We seek the pressure at which Al2CoAg (Heusler) has a Fermi velocity of 5.429 ×10⁵ m/s, within 0.010 ×10⁵ m/s. The answer comes from LDA calculations in CP2K. The crystal structures had been relaxed with r2SCAN before these calculations. We can compute results at 0, 2.5, 5, 7.5 and 10 GPa, and at no other setting.

At 10 GPa, the first run yields 5.490 ×10⁵ m/s.

The search started from an extreme setting. That run gave a value that was too high. All remaining settings therefore lie on one side. The next choice was 7.5 GPa, which gave 5.431 ×10⁵ m/s.

This is within the tolerance, and the search ends.